We determine, with SevenNet-l3i5 in SevenNet 0.13.0, the biaxial strain in its plane at which CdO (single layer) attains a film height of 0.976 Å to within 0.050 Å. The accessible settings are restricted to -2.4, -1.2, 0 and +2.4 %.

The run at 0 % returns 0.712 Å. A second point is needed, as the value is too low and its trend unknown. At -1.2 %, it is 0.867 Å.

A straight line through the last two runs reaches the target at about -2.0 %. The nearest available setting, -2.4 %, gives 1.004 Å. This is within tolerance of the target, and no further runs are needed.